### Finding the number of layers that gives PtS2 (CdI2 type) a wanted minimum direct gap

We want the minimum direct gap of PtS2 (CdI2 type) to be 1.056 eV, within 0.040 eV, and vary the number of layers to get there. The calculations use PBE+D3(BJ) in GPAW 26.7.0. Possible runs are restricted to the settings 1, 2, 3 and 5 layers.

A first calculation at 5 layers gives 0.878 eV. Next run: 2 layers, which gives 1.187 eV. It was chosen because the first run used a setting at one end of the range and gave too low a value, so all remaining candidates lie on one side. Since the results at 2 layers and 5 layers bracket the target, we try 3 layers, which lies in between, and get 1.076 eV. The result falls within the tolerance. No further runs are needed.